Finding the biaxial strain in the (001) plane that gives ZnSn2O3 (C2/m) a chosen density

Which biaxial strain in the (001) plane gives ZnSn2O3 (C2/m) a density of 5.73 g/cm³, to within 0.02 g/cm³? PBEsol runs in VASP settle this. Only the settings 0, +1, +2 and +3 % are available for runs.

First run: 0 %, giving 6.06 g/cm³. The result so far is too high. As stretching a crystal usually lowers its density, the search moves to +2 %, which yields 5.84 g/cm³. A straight line through the last two runs reaches the target at about +3.0 %. The nearest available setting is +3 %, which gives 5.73 g/cm³. This lies within the tolerance of the target, so no further run is needed. Total: three runs.